To find which of 11 crystals of three elements reaches a mean nearest-neighbour distance of 2.574 Å within 0.030 Å, the candidates are calculated in turn with LDA in VASP. The candidates are listed below together with their mean atomic mass, which does not need to be calculated.

```
candidate                  mean atomic mass (u)
GaPO4 (P3_121)                            27.45
LaTi3Si4 (Pm)                             49.36
TiIrSi2 (P4/mmm)                          74.06
CsTlI3 (cubic perovskite)                143.60
Al3Sb2As (I-4m2)                          66.56
AlGeTe3 (P-31m)                           96.48
LiAg2Au (I4/mmm)                         104.91
Mg3ZnO4 (P-43m)                           25.29
ZrSnO3 (cubic perovskite)                 51.59
LuTaO4 (Cmc2_1)                           69.99
Y2SeO2 (I4/mmm)                           57.76
```

Among crystals of three elements, a higher mean atomic mass has mostly gone with a larger mean nearest-neighbour distance in earlier results. This trend guides the choice of candidates.

For the first candidate, LiAg2Au, the calculation gives 2.767 Å. Because the value is too high, the search turns to AlGeTe3, which has a lower mean atomic mass (96.48 u). The calculation gives 2.587 Å. This value matches 2.574 Å within the tolerance, so this crystal is the one that was looked for.